At which biaxial strain in the (110) plane does the density of BaMn2As2 (I4/mmm) come to 6.14 g/cm³, within 0.01 g/cm³? Calculations with PBEsol in the unnamed code answer the question. For this question, the data set offers runs at 0, +1, +2 and +3 % and nowhere else.

We start at +3 % and obtain 6.06 g/cm³. So far the result is too low. Because stretching a crystal usually lowers its density, the next run uses +2 % and obtains 6.14 g/cm³. That matches the target of 6.14 g/cm³ within the tolerance, and the search ends after two runs.